Using PBE in VASP 6.6.1, we seek the share of In replaced by Al for which the density of Ga3In5N8 (P-4) comes to 6.45 g/cm³, allowing a tolerance of 0.10 g/cm³. Only the settings 0, 20, 60, 80 and 100 % were available for the calculations, and any answer must be drawn from them.

Starting at 60 %, the calculation returns 5.33 g/cm³.

Since the value is too low and one point gives no direction, we try 20 % next, which yields 6.15 g/cm³.

From the last two runs, a linear estimate puts the target at roughly 5 %. At 0 %, the closest setting available, the result is 6.48 g/cm³.

This meets the target of 6.45 g/cm³ within the tolerance, and the search stops.